Calculations with PBEsol in SIESTA, one candidate at a time, are to find which of 10 crystals that contain hafnium has a formation energy of -0.9525 eV/atom within 0.0600 eV/atom.

The table gives the known mean atomic mass of each candidate.

| candidate | structure | mean atomic mass (u) |
|---|---|---|
| Zr4Hf2CN5 | P3m1 | 67 |
| Hf2CoPt3Si4 | P-4m2 | 111 |
| Hf2Ta3C5 | R-3m | 96 |
| Hf2TiC3 | Immm | 73 |
| Hf3W2MoN6 | P3 | 90 |
| HfSi2SnO8 | P-1 | 40 |
| ZrHfSi2SeS | Imm2 | 73 |
| HfTaSiC | R3m | 100 |
| HfTiCN | P3m1 | 63 |
| Zr3HfSi4 | Pmm2 | 71 |

Since earlier results for crystals that contain hafnium mostly pair a higher mean atomic mass with a higher formation energy, the search is steered accordingly. The first candidate is Zr4Hf2CN5, with a formation energy of -2.0204 eV/atom. The result is too low, which points to a higher mean atomic mass. The next candidate is therefore HfTaSiC, with a mean atomic mass of 100 u, and it gives -0.6256 eV/atom. The last two results, joined by a straight line, point to a mean atomic mass of about 92 u. Of the remaining crystals, Hf3W2MoN6, with 90 u, is closest and gives -1.4325 eV/atom. A linear estimate from the last two results places the target near a mean atomic mass of 96 u. The closest remaining candidate is Hf2Ta3C5 (96 u), which gives -0.9006 eV/atom. The crystal sought is thus found, its value meeting the target of -0.9525 eV/atom within the tolerance.